## Target density among crystals of space group Ia-3

A density of 3.8 g/cm³, within 0.1 g/cm³, is looked for among 15 crystals of space group Ia-3. Candidates are calculated singly with PBE in VASP 6.6.1. Known values of mean atomic mass for all candidates are given in the following table.

| candidate | mean atomic mass (u) |
|---|---|
| Y2O3 | 45.16 |
| Cd3As2 | 97.41 |
| Sn | 118.71 |
| Zn3P2 | 51.62 |
| In2O3 | 55.53 |
| Al2O3 | 20.39 |
| Ga2O3 | 37.49 |
| Sc2O3 | 27.58 |
| Zn3As2 | 69.20 |
| Lu2O3 | 79.59 |
| In2S3 | 65.16 |
| La2O3 | 65.16 |
| C | 12.01 |
| Mg3P2 | 26.97 |
| Mg3As2 | 44.55 |

For crystals of space group Ia-3, earlier results indicate that the density is mostly higher when the mean atomic mass is higher. This trend was applied when selecting candidates.

A first calculation for In2S3 yields 4.5 g/cm³.

Too high a value is found, so the search moves to a lower mean atomic mass. For Zn3P2, with 51.62 u, 4.6 g/cm³ is obtained.

Against the rule of thumb, Zn3P2 led further from the target, which shows that more than the mean atomic mass matters. The search is continued nonetheless. Since the value is too high, a lower mean atomic mass is looked for. Ga2O3 (37.49 u) is chosen and gives 6.0 g/cm³.

For Ga2O3, the value moved away from the target, contrary to the rule of thumb. The mean atomic mass is therefore not the only factor, and the search goes on. With the result above the target, C is calculated next, as its mean atomic mass of 12.01 u is lower. This yields 3.6 g/cm³.

The linear estimate from the last two results is a mean atomic mass of about 14.13 u. The remaining candidate nearest to that is Al2O3, at 20.39 u, and it gave 3.7 g/cm³.

This crystal is therefore the one that was sought, and the search ends after five runs.